For AlGaBN3 (Cm), we want the pressure that gives a band gap of 1.28 eV within 0.01 eV. Calculations with rev-vdW-DF2 in VASP 6.6.1 settle this. Only the settings 0, 4, 8 and 16 GPa are available for runs.

Our first run is at 0 GPa. It yields 1.51 eV. Since the first run already used a setting at the edge of the range and gave too high a value, only one direction is left. The run with 8 GPa gives 1.40 eV.

A straight line through the last two runs reaches the target at about 16.7 GPa. The nearest available setting is 16 GPa, which gives 1.28 eV. That is within the tolerance, which ends the search after three runs.